Calculations with AM05 in VASP are used to find out at which biaxial strain in the (100) plane the band gap of LaTaSiGeO8 (I-4m2) equals 2.991 eV, within 0.010 eV. The crystal structures used here had been relaxed beforehand with PBEsol. Only the following settings are available for runs: -1.5, -0.75, 0, +0.75 and +1.5 %.

Starting at 0 %, we find 3.107 eV. We are above the target and do not yet know in which direction the value falls, so a second run is made at +0.75 %. It yields 2.988 eV. This result is close enough to the target of 2.991 eV, and we stop here after two runs. An interpolation between the runs places the exact value of 2.991 eV at about +0.731 %.